The question for BaCu2S2 (I4/mmm) is at which strain along [100] under uniaxial stress its transverse strain reaches 0.45 %, within 0.04 %. We answer it with PET-MAD-S 1.6 calculations in UPET. Keep in mind that the calculations can only be done at -2, -1, +1 and +2 %.

The first run, at +1 %, gives -0.19 %.

So far the result is too low. We know that a crystal that is stretched in one direction usually shrinks across it, so that points to -2 % as the next setting. It gives 0.42 %.

That is inside the tolerance, so the search stops here after two runs.